# Finding a target mean nearest-neighbour distance among crystals that contain oxygen

Question: which of 13 crystals that contain oxygen has a mean nearest-neighbour distance of 2.4125 Å, within 0.0200 Å? Mean nearest-neighbour distance was calculated one candidate at a time with PET-MAD-S 1.6+D3(BJ) in UPET. Known beforehand for each candidate is its mean atomic mass:

```
candidate  structure  mean atomic mass (u)
CdBiClO2      P2_1/m                  77.8
MgSnO2            Pm                  43.8
HfSiO4      I4_1/amd                  45.1
LuTlO2          R-3m                 102.8
SnPb3O4           Pm                 100.5
ZrTiPb2O6       I4mm                  64.9
AlInO3      P6_3/mmc                  38.0
Mg2GeO4       spinel                  26.5
Al3InO6           R3                  29.2
CdSnO2            Pm                  65.8
Ba2ZrHfO6     P4/mmm                  64.0
Li8PbO6          R-3                  23.9
TiO2           Fd-3m                  26.6
```

Among crystals that contain oxygen, a higher mean atomic mass has mostly gone with a larger mean nearest-neighbour distance in earlier results, so the search uses that.

1. I started with MgSnO2. Result: 2.0303 Å.
2. Too low, so next a crystal with a higher mean atomic mass: SnPb3O4 (100.5 u), which gives 2.1929 Å.
3. Below target, so the next candidate has a higher mean atomic mass: LuTlO2 at 102.8 u. It gives 2.4006 Å.

This crystal meets the target within the tolerance. Total: three runs.